**Determination of the pressure at which Y2MgO4 (I4/mmm) attains a prescribed lattice parameter a**

This problem asks for the pressure that brings the lattice parameter a of Y2MgO4 (I4/mmm) to 3.8036 Å, within 0.0040 Å. Each run is a PET-OMat-S calculation in UPET 0.3.1. Runs are possible at 0, 2, 4 and 8 GPa, and at no intermediate or other setting.

Starting at 4 GPa, the calculation gives 3.7676 Å. It is known that pressure usually shortens the lattice parameters. As the value so far is too low, the next setting lies on the side this indicates, and the run at 0 GPa gives 3.8061 Å. This result is acceptable within the tolerance, which ends the search.